We search for the thickness of a film with (11-20) faces at which the mean nearest-neighbour distance of InAlN2 (R3m) reaches 1.9177 Å within 0.0010 Å, computing each run with PBEsol in Quantum ESPRESSO. We restrict the calculations to the settings 5, 6.6, 8.3 and 9.9 Å, since the setup admits no others.

At 8.3 Å, the first calculation yields 1.9141 Å. We are below the target and do not yet know the direction, so we probe 6.6 Å. The result is 1.8995 Å. Since the last step worsens the result, we cross to 9.9 Å and find 1.9177 Å. With this result inside the tolerance around the target of 1.9177 Å, the search concludes after three runs.